In this example we ask at which strain along [001] under uniaxial stress the volume per atom of TaVRe (Imma) reaches 15.420 Å³, within 0.007 Å³. We answer the question with calculations using PBEsol in SIESTA. In the present case, a calculation can be run at -1, 0, +1 and +2 % only.

To begin with, we try −1 %, and the result is 15.371 Å³. Our result is too low, and we use what is known to decide the next step. As stretching a crystal usually gives it more volume, the appropriate setting is 0 %. With it we obtain 15.404 Å³. The direction was correct, but the target has not yet been reached. Continuing to +2 %, we obtain 15.480 Å³. The runs at 0 % and +2 % lie on either side of the target. We therefore choose +1 %, which lies between them, and obtain 15.440 Å³. No available setting gives a result within the tolerance. The neighbouring settings 0 % and +1 % give results on either side of the target of 15.420 Å³, yet both miss it. Of these, 0 % comes closest, with 15.404 Å³. Interpolating linearly between them, we would expect the target at about +0.4 %.